# Selecting a crystal with a set formation energy from crystals that contain magnesium

Which of 12 crystals that contain magnesium has a formation energy of -2.01 eV/atom, within 0.10 eV/atom? Candidates are calculated one at a time with LDA in SIESTA.

The table lists the mean nearest-neighbour distance for each candidate, taken from earlier calculations.

```json
[
  {"candidate": "MgZnAu6", "structure": "P4/mmm", "mean nearest-neighbour distance (Å)": 2.82},
  {"candidate": "Na2Mg5Sn3", "structure": "I4/mmm", "mean nearest-neighbour distance (Å)": 2.96},
  {"candidate": "Mg2ZnCdS3O", "structure": "Pm", "mean nearest-neighbour distance (Å)": 2.17},
  {"candidate": "MgSnO3", "structure": "P4mm", "mean nearest-neighbour distance (Å)": 2.01},
  {"candidate": "Mg5SeS4", "structure": "I-4m2", "mean nearest-neighbour distance (Å)": 2.46},
  {"candidate": "MgRuAs2", "structure": "R3m", "mean nearest-neighbour distance (Å)": 2.40},
  {"candidate": "CaMg14Zr", "structure": "P-6m2", "mean nearest-neighbour distance (Å)": 3.09},
  {"candidate": "Mg3ZnO4", "structure": "C2/m", "mean nearest-neighbour distance (Å)": 2.09},
  {"candidate": "Y2Mg3As4", "structure": "P-43m", "mean nearest-neighbour distance (Å)": 2.71},
  {"candidate": "Mg2SiGeO6", "structure": "Cm", "mean nearest-neighbour distance (Å)": 1.81},
  {"candidate": "MgCd3Se2S2", "structure": "Amm2", "mean nearest-neighbour distance (Å)": 2.50},
  {"candidate": "Mg2GaNi3", "structure": "R-3m", "mean nearest-neighbour distance (Å)": 2.48}
]
```

The choice is guided by earlier results for crystals that contain magnesium: a larger mean nearest-neighbour distance there mostly comes with a higher formation energy.

First, MgCd3Se2S2 is calculated. Its formation energy is -0.81 eV/atom.

To lower the result, MgSnO3 is tried, with a smaller mean nearest-neighbour distance of 2.01 Å. It gives -2.03 eV/atom.

This crystal is the one sought, and the search ends.